### Tuning Zn2SeS (P-4m2) to a target density by way of the biaxial strain in the (001) plane

Goal: find the biaxial strain in the (001) plane at which the density of Zn2SeS (P-4m2) reaches 4.82 g/cm³, within 0.01 g/cm³. Calculations with SevenNet-0+D3(BJ) in SevenNet 0.13.0 answer this. Calculations are available at -2.4, -1.6, -0.8 and 0 % and at no other settings.

At 0 % the result is 4.77 g/cm³.

Next run: -0.8 %, chosen because the value is too low and stretching a crystal usually lowers its density. It gives 4.79 g/cm³.

The step helped but fell short. Continuing to -2.4 % gives 4.85 g/cm³.

The last two runs give a linear estimate of about -1.60 %. Nearest available: -1.6 %, with 4.82 g/cm³.

Close enough to 4.82 g/cm³, and the search stops here.